**Selecting from films that contain selenium by surface energy**

Target: a surface energy of 0.798 J/m² ± 0.010 J/m², sought among 13 films that contain selenium. Each candidate is a separate Stillinger-Weber calculation in LAMMPS.

The table below lists the mean nearest-neighbour distance of each candidate, taken from earlier calculations.

| candidate | crystal structure | film | mean nearest-neighbour distance (Å) |
|---|---|---|---|
| Cd5Se2S3(11-20) | R3m | 8.5 Å | 2.544 |
| CdHg2Se3(11-20) | P3m1 | 8.7 Å | 2.626 |
| ZnHgSe2(11-20) | R3m | 10.4 Å | 2.499 |
| Zn2CdSe3(11-20) | P3m1 | 8.1 Å | 2.477 |
| Zn5Te3Se2(11-20) | R3m | 8.4 Å | 2.544 |
| Zn2CdHg3Se3S3(10-10) | P31m | 6.2 Å | 2.455 |
| Zn4CdSe5(100) | I-4m2 | 8.1 Å | 2.470 |
| ZnCdTeSe(11-20) | R3m | 6.6 Å | 2.547 |
| Cd3Se2S(010) | Imm2 | 19.1 Å | 2.562 |
| Zn5Te2SeS2(010) | Imm2 | 8.2 Å | 2.458 |
| Zn5TeSe2S2(100) | I-4m2 | 8.1 Å | 2.424 |
| ZnHgSeS(11-20) | P3m1 | 8.1 Å | 2.429 |
| Zn4SeS3(11-20) | P3m1 | 9.6 Å | 2.356 |

Earlier results for films that contain selenium show that those with a larger mean nearest-neighbour distance mostly have a lower surface energy, and this guided the choice of candidates.

1. A first calculation for CdHg2Se3(11-20) returns 0.614 J/m².
2. With the result too low, the next choice is ZnHgSe2(11-20), which has a smaller mean nearest-neighbour distance (2.499 Å). The calculation gives 0.689 J/m².
3. To bring the value up, a candidate with a smaller mean nearest-neighbour distance is needed. ZnHgSeS(11-20), whose mean nearest-neighbour distance is 2.429 Å, gives 0.790 J/m².

That matches 0.798 J/m² closely enough, so the search stops after three runs.